## Which of the crystals of space group P-4m2 reaches the wanted elastic constant C13

Task: among 11 crystals of space group P-4m2, find one whose elastic constant C13 is 79.17 GPa, within 5.00 GPa. The elastic constant C13 comes from SevenNet-l3i5 calculations in SevenNet, done one at a time.

Earlier calculations give the mean nearest-neighbour distance for each candidate, as listed below.

```
candidate	mean nearest-neighbour distance (Å)
Al2SbAs	2.57
TiFeNi3Pd3	2.60
GaInSb2	2.75
Cu2BrN	2.10
AlGaIn2Sb4	2.75
In4Sb3P	2.78
MnCoNi3Pt3	2.58
GaInBi2	2.83
GaInAs2	2.56
In2AsP	2.62
SiGe2Sn	2.49
```

Earlier results for crystals of space group P-4m2 show that those with a larger mean nearest-neighbour distance mostly have a lower elastic constant C13. This guides the choice of the next candidate.

1. First comes Al2SbAs, with an elastic constant C13 of 47.66 GPa.
2. The result is below the target. A crystal with a smaller mean nearest-neighbour distance is next, SiGe2Sn at 2.49 Å, and it gives 50.79 GPa.
3. Too low. The search moves to a smaller mean nearest-neighbour distance and takes Cu2BrN (2.10 Å). Its result is 76.00 GPa.

That settles it: this is the crystal that was looked for.